## Strain along [100] under uniaxial stress and the mean nearest-neighbour distance of AlIn3Sb2P2 (Amm2)

Calculations with PET-OMAD-S in UPET show at which strain along [100] under uniaxial stress the mean nearest-neighbour distance of AlIn3Sb2P2 (Amm2) comes to 2.5592 Å, within 0.0006 Å. Only the settings -2, -1, 0, +1 and +2 % are available for runs.

First, a run at −1 %. It gives 2.5557 Å.
The current result is too low. Because stretching a crystal usually moves its atoms apart, the search turned to +1 %, which gave 2.5623 Å.
By a linear estimate from the last two runs, the target lies near +0.1 %. The closest setting is 0 %. Its result is 2.5590 Å.
The value falls within the tolerance. The search took three runs in all.